At which biaxial strain in the (0001) plane does the volume per atom of ZrTiPb2O6 (R3m) come to 14.32 Å³, within 0.02 Å³? This is answered by CHGNet 0.3.0 calculations carried out in the chgnet package. Results can be obtained at -1.6, -0.8, 0, +0.8 and +1.6 % and at no intermediate or additional settings.

The calculation at 0 % yields 14.09 Å³. It is known that stretching a crystal usually gives it more volume. With the current value too low, +0.8 % was therefore chosen next, and 14.21 Å³ was obtained.

From a straight line through the last two results, the target is expected at about +1.53 %. The run at +1.6 %, the nearest possible, gives 14.33 Å³. The target of 14.32 Å³ is thus met within the tolerance, and the search is concluded after three runs.